We want to find the pressure at which SiC (R3m) has a mean nearest-neighbour distance of 1.85 Å, give or take 0.01 Å. The runs use vdW-DF-cx in SIESTA 5.4.2. Calculations are possible at 0, 5, 10 and 20 GPa, and at no other settings.

To begin, we calculate at 0 GPa. The result is 1.90 Å. We know that pressure usually brings the atoms closer together. With the current value too high, the workflow steps to 10 GPa and obtains 1.87 Å. A linear estimate from the last two runs suggests 16.7 GPa. The nearest setting on offer is 20 GPa, and it gives 1.85 Å. This meets the target within the tolerance. The search took three runs in total.